One at a time, 9 crystals with the rock-salt structure are calculated with PET-OMat-S in UPET 0.3.1 until one reaches a transverse speed of sound of 2.422 km/s, within 0.090 km/s. The mean atomic mass is already known for every candidate:

```
candidate  mean atomic mass (u)
ScN                       29.48
FeSe                      67.41
YN                        51.46
LaS                       85.48
SnAs                      96.82
AlAs                      50.95
YAs                       81.91
LaN                       76.46
TaN                       97.48
```

For crystals with the rock-salt structure, earlier results show mean atomic mass and transverse speed of sound mostly moving in opposite directions. A higher mean atomic mass therefore points to a lower transverse speed of sound.

The first run, on YAs, yields 2.973 km/s.

Since the result lies above the target, LaS comes next, with a higher mean atomic mass of 85.48 u. Its value is 2.349 km/s.

That matches the target of 2.422 km/s, so this is the crystal sought. The search ends after two runs.